Search among crystals of space group Cm by minimum direct gap

This section searches 12 crystals of space group Cm for one with a minimum direct gap of 1.29 eV, within 0.20 eV, calculating one candidate at a time with HSE06 in VASP. With PBE, the crystal structures had been relaxed prior to the calculations reported here. Known values of mean atomic mass for all candidates:

| candidate | mean atomic mass (u) |
|---|---|
| ScAlGaInO6 | 35.25 |
| La2SiGeO7 | 44.59 |
| BaSrTi2O6 | 41.67 |
| ZrHf2GeO8 | 54.07 |
| Cd5Te3Se2 | 110.28 |
| SnPb4Te2Se3 | 143.96 |
| Sc2Ge2Te5 | 97.02 |
| Sr2Ge2As3Cl3 | 65.16 |
| ZrTiPb2O6 | 64.95 |
| Al2Ga2InAs5 | 68.28 |
| Y2SiGeO7 | 35.50 |
| In5BN6 | 55.75 |

Since earlier results for crystals of space group Cm show a smaller minimum direct gap mostly where the mean atomic mass is higher, the candidates are chosen with this in mind. The first candidate is SnPb4Te2Se3, with a minimum direct gap of 0.80 eV. This is too low, so a crystal with a lower mean atomic mass comes next: Cd5Te3Se2, whose mean atomic mass is 110.28 u. It gives 1.22 eV. That is close enough to 1.29 eV, so the search stops after two runs.